For ZnS (P6_3mc), the shear strain between [1-100] and [11-20] is varied until the band gap is 2.07 eV within 0.01 eV. Each run is a PBEsol calculation in the unnamed code. The settings open to us are limited to 0, +2.25, +4.5 and +6.75 %.

A first calculation at 0 % yields 2.12 eV. First run at an end of the range: too high. Remaining settings all lie on one side, and +2.25 % is next, with 2.07 eV. The search ends with this run, as the result lies within the tolerance.